Sb (R-3m): finding the biaxial strain in the (0001) plane that gives the wanted strain normal to the plane

At which biaxial strain in the (0001) plane does the strain normal to the plane of Sb (R-3m) reach 2.81 %, within 0.30 %? I answered this with LDA calculations in Quantum ESPRESSO. The only settings available for runs are -2.4, -1.2, +1.2 and +2.4 %.

The first run, at +1.2 %, gives -1.24 %.

The result so far is too low. Since a crystal that is stretched in a plane usually gets thinner across it, I moved to -2.4 %, which gives 3.00 %.

This lies within the tolerance, which ends the search after two runs.

Interpolated between runs, 2.81 % falls at roughly -2.24 %.